Screening crystals that contain lithium by minimum direct gap

Question: which of 11 crystals that contain lithium has a minimum direct gap of 2.519 eV, within 0.100 eV? The minimum direct gap is calculated with r2SCAN+D3(BJ) in GPAW, one candidate at a time. Before these calculations, each structure was relaxed with PBE+D3(BJ). Each candidate's mean atomic mass, known in advance, is given below.

| candidate | structure | mean atomic mass (u) |
|---|---|---|
| LiH2N | P-42_1m | 6 |
| LiBiNF | R3m | 62 |
| LiH2N | Pccn | 6 |
| LiInO2 | P4/nmm | 38 |
| LiS2ClO2 | Imm2 | 23 |
| LiSe2ClO2 | Imm2 | 39 |
| LiAuI4 | P2_1/c | 119 |
| LiH2N | P4_2/ncm | 6 |
| KLiH2O2 | C2 | 13 |
| LiAsBr4 | C2/m | 67 |
| LiH2N | Fddd | 6 |

For crystals that contain lithium, a higher mean atomic mass has mostly gone with a smaller minimum direct gap in earlier results, and the choice follows this.

For LiH2N (P-42_1m), the first candidate, the minimum direct gap is 4.494 eV. Too high, so next a crystal with a higher mean atomic mass: LiBiNF, at 62 u. It gives 2.040 eV. The last two results give a linear estimate of about 51 u for the mean atomic mass. Among the rest, LiSe2ClO2 (39 u) is nearest. It gives 1.104 eV. Here the rule of thumb fails: LiSe2ClO2 moved the result away from the target. Mean atomic mass is not the whole story. The search goes on. To raise the result, the next crystal has a lower mean atomic mass: KLiH2O2, 13 u, giving 4.064 eV. Drawing a straight line through the last two results gives a mean atomic mass of about 27 u. The closest remaining crystal is LiS2ClO2, at 23 u, with 2.486 eV. That is the crystal we were looking for, found after five runs.